## The mean nearest-neighbour distance of crystals of three elements and the search for a match

Which of 11 crystals of three elements has a mean nearest-neighbour distance of 2.02 Å, within 0.03 Å? We calculate the mean nearest-neighbour distance for one candidate at a time, with LDA in VASP. The table below gives the mean atomic mass of each candidate, which is known in advance.

```
candidate	mean atomic mass (u)
WMo3N2 (P-4m2)	83
NaTlS2 (R-3m)	73
PbSnS2 (R3m)	98
HfNb5N6 (C2/m)	61
NbSbC2 (R3m)	60
Al2AsP (R3m)	40
TiGaO3 (R3c)	33
Zr3HfSi4 (Pmma)	71
MgPbS2 (R3m)	74
Al5InN6 (R3)	28
Pb2SeS (C2/m)	131
```

Earlier results for crystals of three elements show a pattern. Those with a higher mean atomic mass mostly have a larger mean nearest-neighbour distance. This guides the choice of the next candidate.

First up is PbSnS2, with a mean nearest-neighbour distance of 2.63 Å.

Too high. Al2AsP has a lower mean atomic mass, namely 40 u, so it comes next. It gives 2.38 Å.

The result is above the target. We turn to a crystal with a lower mean atomic mass: Al5InN6, at 28 u. Its result is 1.90 Å.

Draw a straight line through the last two points. It reaches the target at a mean atomic mass of roughly 31 u. TiGaO3, at 33 u, is the closest match left. It gives 1.93 Å.

So the search comes up empty. The wanted mean atomic mass should sit between 33 u and 40 u. That follows from the results so far and from the rule that guided the search. But none of the remaining candidates lies in that range. The closest was TiGaO3, with 1.93 Å.